Which of the crystals of four elements reaches a target maximum zone-centre phonon frequency without LO shift

The question is which of 9 crystals of four elements has a maximum zone-centre phonon frequency without LO shift of 361.2 cm⁻¹, to within 10.0 cm⁻¹. We answer it with SevenNet-0 calculations in SevenNet, one candidate at a time.

The following table gives the mean nearest-neighbour distance of each candidate as obtained in earlier calculations.

```json
[
  {"candidate": "CaHf2PbO6 (P4/mmm)", "mean nearest-neighbour distance (Å)": 2.222},
  {"candidate": "RuSnPb2O6 (I4/m)", "mean nearest-neighbour distance (Å)": 2.148},
  {"candidate": "Au2PbAsP (Amm2)", "mean nearest-neighbour distance (Å)": 2.501},
  {"candidate": "Al2Ga4AsN5 (P3m1)", "mean nearest-neighbour distance (Å)": 2.001},
  {"candidate": "ZrTiGe2O6 (R3m)", "mean nearest-neighbour distance (Å)": 1.957},
  {"candidate": "ZrSi2SnO8 (Immm)", "mean nearest-neighbour distance (Å)": 1.854},
  {"candidate": "AlB3Sb2N2 (P3m1)", "mean nearest-neighbour distance (Å)": 1.875},
  {"candidate": "InBPN (P3m1)", "mean nearest-neighbour distance (Å)": 1.814},
  {"candidate": "TlAgGe2O6 (R-3)", "mean nearest-neighbour distance (Å)": 2.033}
]
```

The choice follows a trend from earlier results for crystals of four elements: those with a larger mean nearest-neighbour distance mostly show a lower maximum zone-centre phonon frequency without LO shift.

1. Starting with ZrSi2SnO8, we find a maximum zone-centre phonon frequency without LO shift of 856.9 cm⁻¹.
2. Since the result is too high, the next candidate has a larger mean nearest-neighbour distance. For Au2PbAsP (2.501 Å), we obtain 367.5 cm⁻¹.

With 367.5 cm⁻¹, Au2PbAsP satisfies the target of 361.2 cm⁻¹, and the search ends after two runs.